Which of 12 crystals of three elements has a shear modulus of 20.27 GPa, within 4.00 GPa? Calculations in MACE 0.3.16 with MACE-MPA-0 answer this, one candidate after another. We already have the volume per atom of each candidate from earlier calculations. The values are as follows.

```
candidate                  volume per atom (Å³)
KPbCl3 (cubic perovskite)                 37.11
GeSn2C (Pmn2_1)                           22.05
AlInO3 (Cc)                               15.53
ScGaO3 (R3c)                              10.96
Ba3Te2Se (P-6m2)                          42.02
Fe2Ni3Pt3 (Cmmm)                          13.20
KNbO3 (cubic perovskite)                  13.35
Pb4Se3S (Pmmm)                            29.51
Nb2CoIr (P4/mmm)                          15.33
HfTi5N6 (P-6m2)                            9.84
NaTaO2 (P6_3/mmc)                         10.97
SiSn3O8 (R-3)                             10.36
```

Among crystals of three elements, a larger volume per atom mostly goes with a lower shear modulus. Earlier results show this. We use it to choose the next candidate.

Nb2CoIr is the first candidate. It gives a shear modulus of 68.38 GPa.

The value is too high. We therefore choose a crystal with a larger volume per atom. That crystal is Pb4Se3S, with 29.51 Å³. It gives 22.21 GPa.

The result lies within the tolerance. So this is the crystal sought.